## Finding the pressure that gives PtWSe4 (P2/m) a chosen mean nearest-neighbour distance

This section looks for the pressure at which the mean nearest-neighbour distance of PtWSe4 (P2/m) comes to 2.565 Å (to within 0.001 Å). The calculations use optB88-vdW in SIESTA 5.4.2. A run may be requested at 0, 1, 2 and 4 GPa, but not at any other setting.

We begin at 0 GPa, which gives 2.571 Å.

As things stand the result is too high. We know that pressure usually brings the atoms closer together, and this points towards 1 GPa. That setting gives 2.565 Å.

Since this is close enough to 2.565 Å, the search ends at this point.